For Co2Rh3Ru (C2/m), which biaxial strain in the (001) plane brings the net spin moment per atom to 0.53 μB, give or take 0.01 μB? We find out by running PBEsol in GPAW 26.7.0. Keep in mind that the runs are limited to -1.2, 0, +1.2 and +2.4 %.

We start at 0 % and get 0.45 μB. This lies below the target. To see which way the value moves, we run at +1.2 % as well and get 0.49 μB. A linear estimate from the last two points puts the target near +2.4 %, so we run at +2.4 %, the closest setting, and get 0.54 μB. This is within the tolerance, and no further runs are needed.